The aim was to find the biaxial strain in the (0001) plane at which GeSn4Se5S5 (P3m1) has a density of 5.33 g/cm³, to within 0.01 g/cm³, using PET-OMat-S+D3(BJ) calculations in UPET. The available runs are restricted to -4.5, -3, -1.5 and 0 %, and intermediate settings were not computed.

At −4.5 %, the starting point, the result is 5.42 g/cm³. Given that stretching a crystal usually lowers its density, a value that is too high points toward −3 %, and the run there gave 5.33 g/cm³. That is close enough to the target, 5.33 g/cm³, and the search stops here after two runs.